Here we look for the strain along [11-20] under uniaxial stress at which the transverse strain of BN (P-6m2) equals 0.122 %, within 0.010 %, based on LDA calculations in SIESTA. Runs are available only at the following settings: -1, -0.5, +0.5 and +1 %.

The first run, at −0.5 %, gives 0.063 %.

At this point the value is too low. We know that a crystal that is stretched in one direction usually shrinks across it. Following that, the next choice is −1 %, and the result is 0.123 %.

That is within the tolerance, so the search ends here.

An interpolation between the runs puts the point of exactly 0.122 % at about −0.992 %.